Here the question is at what pressure the lattice parameter a of LiZnSb (P6_3mc) comes to 4.3963 Å within 0.0070 Å, and it is answered by MACE-MPA-0 calculations run in MACE. Only the settings 0, 1.5, 3 and 6 GPa were accessible in the calculations.

The first run, at 1.5 GPa, gives 4.4306 Å.

The value obtained so far is too high. Since pressure usually shortens the lattice parameters, the next run uses 3 GPa, which gives 4.3964 Å.

That is close enough to 4.3963 Å, and the search concludes after two runs.